Which shear strain between [001] and [110] gives MgO (rock salt) a band gap of 5.651 eV, within 0.020 eV, is the question here, and calculations with r2SCAN+rVV10 in VASP settle it. Only the settings 0, +2.25, +4.5 and +6.75 % enter the calculations, so the answer must come from among them.

The first run, at 0 %, gives 5.745 eV.

With the first run at the edge of the range and its value too high, every remaining candidate lies on one side. The search turns to +2.25 % and obtains 5.652 eV. This is within the tolerance of the target value, so the search ends.